# Search among crystals that contain aluminium by minimum direct gap

Which of 11 crystals that contain aluminium has a minimum direct gap of 3.5 eV, within 0.2 eV, is determined by calculating the minimum direct gap for one candidate at a time with SCAN in GPAW 26.7.0. Before these calculations, the structures were relaxed with PBEsol. Known values of mean atomic mass for all candidates are given in the following table.

| candidate | mean atomic mass (u) |
|---|---|
| Al2GaN3 (P-3m1) | 27.62 |
| GaAlN2 (I-42d) | 31.18 |
| LaYAl2O6 (R32) | 37.78 |
| AlIn2N3 (P3m1) | 49.77 |
| AlGaInN3 (Imm2) | 42.26 |
| Al2HgS4 (I-4) | 54.68 |
| Al5Ga2InAs6P2 (Pm) | 56.29 |
| Al5Ga2InSb2As6 (Pm) | 67.64 |
| AlInP2 (P-4m2) | 50.94 |
| AlGaB2As4 (P-42m) | 52.25 |
| Al2GaInAs3P (Amm2) | 61.78 |

Among crystals that contain aluminium, a higher mean atomic mass has mostly gone with a smaller minimum direct gap in earlier results. The choice of candidate is guided by this.

Calculation of the first candidate, AlGaB2As4, yields 1.0 eV. A lower mean atomic mass is sought because the last value is too low. The candidate GaAlN2 (31.18 u) is taken and gives 3.5 eV. The target of 3.5 eV is met, so this is the crystal that was looked for.